# Search over biaxial strain in the (100) plane for a chosen volume per atom of Co2NiSi6 (I4/mmm)

The question here is which biaxial strain in the (100) plane brings the volume per atom of Co2NiSi6 (I4/mmm) to 13.150 Å³, within 0.020 Å³. I ran PET-OMat-S in UPET to find it. The available runs cover -1, 0, +1 and +2 % and nothing in between.

The run at 0 % comes out at 12.879 Å³. With the value too low, I used what is known from physics: stretching a crystal usually gives it more volume. That pointed me to +2 %, and the run gave 13.154 Å³.

This result meets the target within the tolerance, and two runs were enough. By interpolation between runs, the value would be exactly 13.150 Å³ at about +1.97 %.